We sought, among 10 films with (11-20) faces, a crystal with a surface energy of 1.67 J/m² to within 0.10 J/m². Candidates were calculated one after another with r2SCAN using the unnamed code. For each candidate, the mean nearest-neighbour distance is already available from earlier calculations and is given in the table below.

| candidate | crystal structure | film | mean nearest-neighbour distance (Å) |
|---|---|---|---|
| MgTe(11-20) | NiAs type | 8.4 Å | 2.866 |
| Ta2AlC(11-20) | P6_3/mmc | 7.7 Å | 2.285 |
| ZnCdTe2(11-20) | P3m1 | 13.3 Å | 2.670 |
| ZrTiN2(11-20) | R-3m | 6.3 Å | 2.053 |
| TiSiC2(11-20) | P3m1 | 6.4 Å | 1.882 |
| ThPb(11-20) | R-3m | 8.7 Å | 3.348 |
| GaAlN2(11-20) | R3m | 9.4 Å | 1.859 |
| Y3AlN4(11-20) | R-3m | 5.0 Å | 2.155 |
| Ti2AlN(11-20) | P6_3/mmc | 7.5 Å | 2.194 |
| NbGe2(11-20) | P6_222 | 8.2 Å | 2.626 |

The choice of candidates was guided by earlier results for films with (11-20) faces, in which a larger mean nearest-neighbour distance mostly goes with a lower surface energy.

1. We began with Y3AlN4(11-20), for which the surface energy is 2.38 J/m².
2. To lower the result, we selected a crystal with a larger mean nearest-neighbour distance: NbGe2(11-20), at 2.626 Å. Its calculation yields 1.68 J/m².

As this value matches the target within the tolerance, the search ends with this crystal, after two runs in total.